Screening crystals of the WC type for a given elastic constant C33

We look for an elastic constant C33 of 584 GPa, within 20 GPa, among 10 crystals of the WC type. Each candidate is calculated in turn with PET-OMAD-S in UPET.

Here are the volumes per atom of all candidates, taken from earlier calculations.

| candidate | volume per atom (Å³) |
|---|---|
| HfS | 16.644 |
| CdPt | 16.790 |
| WN | 10.106 |
| CuPt | 13.405 |
| IrRu | 13.655 |
| TaP | 15.452 |
| LiIr | 13.131 |
| NbN | 10.668 |
| MoN | 9.893 |
| TaN | 10.634 |

In previous results for crystals of the WC type, the elastic constant C33 is mostly lower when the volume per atom is larger. That trend guides which candidate to try.

1. First calculated: CdPt, giving 281 GPa.
2. Below the target. Next is LiIr, with a volume per atom of 13.131 Å³, which is smaller. The calculation gives 206 GPa.
3. The calculation for LiIr moved away from the target. The volume per atom does not decide everything, and the search continues from here. Since the value lies below the target, we take MoN, whose volume per atom is smaller at 9.893 Å³. Its result is 568 GPa.

This crystal is the one that was looked for, so the search stops here.